This section looks for one among 10 films with (001) faces with an ionisation energy of 5.9 eV, within 0.1 eV. Candidates are calculated one at a time with r2SCAN in the unnamed plane-wave code.

The following table collects known values. It lists the mean nearest-neighbour distance of each candidate, as found in earlier calculations.

\begin{tabular}{lrrr}
\hline
candidate & crystal structure & film & mean nearest-neighbour distance (Å) \\
\hline
Al2Ga2GeO8(001) & C2/m & 22.9 Å & 1.83 \\
InCl(001) & Cmcm & 6.8 Å & 2.78 \\
Ge2SnO6(001) & C2/c & 10.6 Å & 1.79 \\
Mg4Zn3O7(001) & C2/m & 13.4 Å & 2.04 \\
MoPbO4(001) & I4\_1/a & 12.0 Å & 1.89 \\
HfO2(001) & rutile & 14.6 Å & 2.02 \\
NbNiO4(001) & P2/c & 9.9 Å & 1.86 \\
NbGaO4(001) & P2/c & 9.9 Å & 1.88 \\
RuP4(001) & P-1 & 11.6 Å & 2.22 \\
AgIO4(001) & I4\_1/a & 11.7 Å & 1.90 \\
\hline
\end{tabular}

Earlier work on films with (001) faces gives a rule. A larger mean nearest-neighbour distance mostly means a lower ionisation energy. The search follows this rule.

The search starts with Ge2SnO6(001). It gives 7.5 eV. The value is too high. So the search moves to a larger mean nearest-neighbour distance. The next candidate is RuP4(001) (2.22 Å), which gives 5.1 eV. A straight line through the last two results puts the target at a mean nearest-neighbour distance of about 2.08 Å. Of the candidates left, Mg4Zn3O7(001) comes nearest, at 2.04 Å. It gives 5.5 eV. A linear estimate from the last two results places the target near a mean nearest-neighbour distance of 1.86 Å. The closest remaining candidate is NbNiO4(001) (1.86 Å). It gives 7.6 eV. By a linear estimate, the target needs a mean nearest-neighbour distance of about 2.01 Å. Among the remaining crystals, HfO2(001) is closest (2.02 Å). It gives 5.8 eV. That matches the target. No further crystal needs to be checked.